Searching crystals that contain carbon for a wanted density

Target: a density of 11.7 g/cm³, within 0.4 g/cm³, among 10 crystals that contain carbon. Calculations are RPBE in SIESTA, one candidate per run.

I list the known mean atomic mass of every candidate here:

```
candidate         mean atomic mass (u)
WC (zinc blende)                 97.93
Mg3B5C (Amm2)                    15.44
Mg2C2S3O3 (C2)                   21.68
Hf2Ta3C5 (R-3m)                  95.99
GeSiC2 (R3m)                     31.18
SiC (Imm2)                       20.05
HfTiCN (P4/mmm)                  63.09
Zr2CN (R-3m)                     52.12
TiC (rock salt)                  29.94
TaC (rock salt)                  96.48
```

Earlier results for crystals that contain carbon show that those with a higher mean atomic mass mostly have a higher density. I use this to choose the next candidate.

1. Starting with SiC, I get a density of 3.0 g/cm³.
2. That falls short, so I went to a higher mean atomic mass with Hf2Ta3C5 (95.99 u): 13.4 g/cm³.
3. That is too high, so next is a crystal with a lower mean atomic mass: HfTiCN, at 63.09 u. It gives 9.2 g/cm³.

The search turns up nothing further. What I have so far, together with the rule behind the search, places the wanted mean atomic mass between 63.09 u and 95.99 u. I have no untried candidate in that range. My closest result remains 13.4 g/cm³, for Hf2Ta3C5.